The task is to pick out, from 12 crystals that contain barium, a crystal whose maximum zone-centre phonon frequency without LO shift is 766.1 cm⁻¹ within 40.0 cm⁻¹. Candidates are run one after another with PET-OMAD-S+D3(BJ) in UPET 0.3.1. Volume per atom for each candidate, from earlier calculations:

| candidate | structure | volume per atom (Å³) |
|---|---|---|
| BaB6 | Pm-3m | 10.711 |
| BaHfS3 | P4mm | 23.511 |
| CsRbBa2Cl6 | P4/mmm | 40.185 |
| BaTiO3 | cubic perovskite | 12.296 |
| BaNa2S2 | P-3m1 | 25.266 |
| BaTi2PbO6 | Fm-3m | 12.056 |
| BaAlSiH | P3m1 | 19.489 |
| BaCaTi2O6 | Fm-3m | 11.732 |
| BaCdCl2F2 | R-3m | 22.883 |
| K2BaS2 | P-3m1 | 30.188 |
| BaO | P6_3/mmc | 23.759 |
| BaSn2PbO6 | Amm2 | 13.623 |

Within crystals that contain barium, earlier results suggest that a larger volume per atom mostly means a lower maximum zone-centre phonon frequency without LO shift. Candidates picked with that in mind. Began with BaHfS3 and got 366.8 cm⁻¹. Result below target. Next candidate BaSn2PbO6, whose volume per atom of 13.623 Å³ is smaller. It gives 704.6 cm⁻¹. The last two results, joined by a straight line, meet the target at a volume per atom of about 11.823 Å³. Of the remaining crystals, BaCaTi2O6 (11.732 Å³) is closest. It gives 823.8 cm⁻¹. A straight line through the last two results puts the target at a volume per atom of about 12.647 Å³. Nearest of those left is BaTiO3, at 12.296 Å³, and it gives 467.1 cm⁻¹. Too low, so next a crystal with a smaller volume per atom: BaTi2PbO6 (volume per atom 12.056 Å³), which gives 781.4 cm⁻¹. This is the crystal sought (target 766.1 cm⁻¹). Search stopped after five runs.